Finding the share of Sn replaced by Si that gives Sn (I4_1/amd) a chosen lattice parameter a

The share of Sn replaced by Si is adjusted until the lattice parameter a of Sn (I4_1/amd) lies within 0.050 Å of 5.288 Å. Each run uses LDA as implemented in SIESTA 5.4.2. Each calculation must use one of the settings 0, 12.5, 50, 75 and 100 %. Settings outside this list are not available.

The search begins at 12.5 %, which gives 5.729 Å.
Since the value is too high and one run gives no direction, the next run is at 75 %. It yields 5.058 Å.
A linear estimate puts the target at roughly 54 %. The nearest setting, 50 %, gives 5.308 Å.
This value is within the tolerance. The search ends after three runs.